## Controlling the transverse speed of sound of Ni2PdPtGe4 (Pm) with the share of Ge replaced by Si

Runs with MACE-MPA-0 in MACE were used to locate the share of Ge replaced by Si at which the transverse speed of sound of Ni2PdPtGe4 (Pm) equals 2.782 km/s to within 0.030 km/s. Calculations can only be done at 0, 25, 50 and 75 %.

Starting at 0 %, the result is 2.176 km/s. The opening run was at the limit of the settings and gave too low a value. All other settings are therefore on the same side, and 25 % came next. It returned 2.375 km/s.

Drawing a straight line through the last two results gives roughly 76 %. The next run is at 75 %, the nearest available setting, and gives 2.792 km/s. The value is acceptably close to 2.782 km/s, so no further runs are needed.